# Finding the strain along [110] under uniaxial stress that gives LiZnAs (half-Heusler) the right volume per atom

The question is which strain along [110] under uniaxial stress gives LiZnAs (half-Heusler) a volume per atom of 17.99 Å³, within a tolerance of 0.02 Å³. Each step is a calculation with SevenNet-l3i5, carried out in SevenNet. Because runs can only be performed at -2, -1, 0, +1 and +2 %, the question comes down to choosing among these settings.

To begin with, a run at 0 % gives 17.81 Å³.

It is known that stretching a crystal usually gives it more volume. Since the value found so far is too low, the search shifts accordingly to +2 %, where the result is 17.99 Å³.

With that, the target of 17.99 Å³ is met within the tolerance, and two runs turned out to be enough.